The task is to find the shear strain between [11-20] and [1-100] at which the minimum direct gap of BN (wurtzite) reaches 8.07 eV, within 0.02 eV, using PBEsol calculations in VASP. Only the settings 0, +0.75, +1.5 and +2.25 % were available for the runs.

The first run, at +1.5 %, gives 8.12 eV.

The result lies above the target. To find out which way to move, the next run is made at +0.75 %, which gives 8.19 eV.

The last two runs, joined by a straight line, point to about +2.04 %. The run is made at +2.25 %, the nearest available setting, with a result of 8.00 eV.

None of the settings meets the tolerance. The results for +1.5 % and +2.25 %, which are neighbours, lie on either side of 8.07 eV. Closest is +1.5 % with 8.12 eV, and linear interpolation between the two places the target near +1.81 %.